**Searching among crystals of space group P6_3mc that contain oxygen for a prescribed minimum direct gap**

Among 8 crystals of space group P6_3mc that contain oxygen, the aim is a minimum direct gap of 1.9 eV (tolerance 0.2 eV). Candidates are calculated one by one using PBE in GPAW.

Previous calculations provide the following values of mean nearest-neighbour distance for the candidates:

| candidate | mean nearest-neighbour distance (Å) |
|---|---|
| AlGaCO | 1.948 |
| Mg6SiO8 | 1.837 |
| AlInCO | 1.995 |
| SiGeO4 | 1.645 |
| HfSiO4 | 1.693 |
| ZrSiO4 | 1.694 |
| TiSiO4 | 1.669 |
| SiGe6O8 | 1.845 |

Guided by earlier results for crystals of space group P6_3mc that contain oxygen, in which the minimum direct gap is mostly smaller where the mean nearest-neighbour distance is larger, the search proceeds accordingly. For AlInCO, the first candidate, the minimum direct gap comes out as 0.3 eV. Too low: the next candidate needs a smaller mean nearest-neighbour distance. SiGe6O8, at 1.845 Å, yields 2.8 eV. The result exceeds the target. We turn to AlGaCO, whose mean nearest-neighbour distance is larger at 1.948 Å, and obtain 0.7 eV. Outcome of the search: no match. The guiding rule and the data so far call for a mean nearest-neighbour distance between 1.845 Å and 1.948 Å. No untried candidate lies in this window. Across three runs, the closest value, 2.8 eV, was obtained for SiGe6O8.